In this exercise we search among 16 crystals of space group R3m that contain phosphorus for one whose elastic constant C12 is 37.34 GPa within 1.00 GPa. Each candidate is calculated in turn with PET-OMat-S in UPET.

The volume per atom of every candidate is already known from earlier calculations, and the values are collected in the following table.

| candidate | volume per atom (Å³) |
|---|---|
| Al8SbAs2P5 | 22.519 |
| GaBP2 | 16.056 |
| AlInP2 | 23.500 |
| In8SbAs2P5 | 28.396 |
| SrZrPd2P2 | 21.305 |
| InBPN | 14.114 |
| AlIn4As3P2 | 27.080 |
| Al3Ga2As2P3 | 21.940 |
| SrTiNi2P2 | 17.365 |
| Al7Sb2As2P3 | 24.063 |
| Ga2In3As4P | 26.711 |
| Al2Ga2InP5 | 21.924 |
| In4SbAsP2 | 29.629 |
| BeGeAsP | 18.938 |
| Al3In2As3P2 | 24.630 |
| AlIn4As2P3 | 26.459 |

Earlier results for crystals of space group R3m that contain phosphorus show that volume per atom and elastic constant C12 mostly move in opposite directions, so that a larger volume per atom tends to go with a smaller value of elastic constant C12. We use this to guide the choice among the candidates.

First we calculate BeGeAsP and obtain an elastic constant C12 of 44.90 GPa.

The value lies above the target, so the next candidate should have a larger volume per atom. We take Al8SbAs2P5, with 22.519 Å³, and obtain 44.75 GPa.

This is too high, so we turn to a crystal with a larger volume per atom: Ga2In3As4P, whose volume per atom is 26.711 Å³. It gives 32.65 GPa.

The straight line through the two latest results meets the target at a volume per atom of about 25.086 Å³. Among the remaining crystals Al3In2As3P2, with 24.630 Å³, is closest, and its result is 39.98 GPa.

A straight line through the last two results puts the target at a volume per atom of about 25.380 Å³. Of the candidates left, AlIn4As2P3 comes nearest with 26.459 Å³, and it gives 37.05 GPa.

This is the crystal we were looking for, and it took five runs to find it.